Goal: the share of Sb replaced by Bi that brings the density of GaSb (zinc blende) to 6.983 g/cm³, within 0.090 g/cm³. Each run is a calculation with LDA in SIESTA 5.4.2. For reference, the settings that can be run are 0, 25, 50, 75 and 100 %. Values in between cannot be computed directly.

Starting at 0 %, the calculation gives 5.657 g/cm³.

The starting point was the extreme setting, and the value it produced was too low. Because no setting lies further out, the remaining candidates are all on one side. Running 25 % gives 6.137 g/cm³.

A linear estimate from the last two points puts the target near 69 %. I run at 75 %, the closest setting, and get 7.007 g/cm³.

The target of 6.983 g/cm³ is now met within the tolerance, so the search ends after three runs.

For reference, here are all of these runs in the order they were carried out.

| share replaced (%) | density (g/cm³) |
|---|---|
| 0 | 5.657 |
| 25 | 6.137 |
| 75 | 7.007 |